# Strain along [11-20] under uniaxial stress required for a target transverse strain in AlIn3Sb2P2 (R3m)

A target transverse strain of 0.180 %, with a tolerance of 0.030 %, is set for AlIn3Sb2P2 (R3m). The required strain along [11-20] under uniaxial stress is located by calculations with PBEsol in VASP. Only the settings -1, -0.5, +0.5 and +1 % are available for runs.

The initial calculation is performed at +0.5 % and yields −0.165 %. The value obtained so far is too low. Since a crystal that is stretched in one direction usually shrinks across it, −1 % was run next, and 0.314 % was obtained. The last two runs, joined by a straight line, point to about −0.58 %. The nearest setting that can be used is −0.5 %, where 0.179 % is found. The result is close enough to 0.180 %, so the search is ended. In total, three runs were made.

All runs are reported below in the sequence in which they were performed.

\begin{tabular}{lr}
\hline
strain (\%) & transverse strain (\%) \\
\hline
0.5 & -0.165 \\
-1 & 0.314 \\
-0.5 & 0.179 \\
\hline
\end{tabular}